# The biaxial strain in the (11-20) plane needed for a given volume per atom of ZnSnO3 (R3c)

For ZnSnO3 (R3c), the question is which biaxial strain in the (11-20) plane gives a volume per atom of 11.45 Å³, with a tolerance of 0.02 Å³. The runs use rigid-ion Morse in LAMMPS 22 Jul 2025. Calculations are available only at 0, +1, +2 and +3 %.

At 0 %, the first calculation gives 11.03 Å³. So far the value is too low. It is known that stretching a crystal usually gives it more volume, and this points to +1 % as the next setting. The calculation there gives 11.17 Å³. The last two runs, joined by a straight line, point to about +3.0 %. The nearest setting on offer is +3 %. It gives 11.45 Å³. Since the value is now within the tolerance, no further runs are needed. The search took three runs in all.